Among 11 crystals of four elements, we are looking for one with a band gap of 2.268 eV, within 0.100 eV. We compute the band gap for one crystal after another, using rVV10 in Quantum ESPRESSO 7.5. The crystal structures were relaxed beforehand with PBEsol, and these calculations start from those structures. For every candidate we already know the mean atomic mass, listed below.

```
candidate          mean atomic mass (u)
LiCdPS4 (I-4)                     39.79
ZrTaNb2N4 (R-3m)                  64.25
LiBePS4 (I-4)                     25.02
ZrSi3Ge2C2 (R3m)                  43.10
SiGeN2O (Cc)                      28.95
Cd3HgTe3S (P3m1)                 119.08
ZrHfTiN3 (Imm2)                   59.93
SrCaTi2O6 (I-42m)                 31.94
Y6AlInN8 (P-42m)                  49.21
Y2GaInN4 (R3m)                    52.30
TaNbCN (Cm)                       74.97
```

For crystals of four elements, earlier results suggest that a higher mean atomic mass mostly goes with a smaller band gap. That tells us which candidate to try.

First up is Y2GaInN4, with a band gap of 1.089 eV. With the value below the target, SiGeN2O is tried next for its lower mean atomic mass of 28.95 u. The result is 3.707 eV. A straight line through the two latest results crosses the target at a mean atomic mass of about 41.78 u. So we pick ZrSi3Ge2C2, with 43.10 u, and get 0.000 eV. The linear estimate from the last two results is a mean atomic mass of about 34.44 u. We take SrCaTi2O6 (31.94 u), the closest one left, and get 2.281 eV. This result is close enough to 2.268 eV, which makes it the crystal we were after.